Finding the strain along [100] under uniaxial stress that gives Ga3InSe4 (Cm) a set band gap

The question is which strain along [100] under uniaxial stress brings the band gap of Ga3InSe4 (Cm) to 0.554 eV, within 0.009 eV. Each run uses PBE+D3(BJ) in VASP. Available settings for runs: 0, +0.75, +1.5 and +2.25 %, and none in between.

A first calculation at +2.25 % yields 0.727 eV. The first run used the extreme setting and gave a value that is too high, so only settings on one side remain. The next is +0.75 %, which gives 0.615 eV.

The last two runs, joined by a straight line, point to about −0.07 %. 0 % is the closest available and gives 0.555 eV. That is close enough to 0.554 eV, within tolerance, so no further run is made.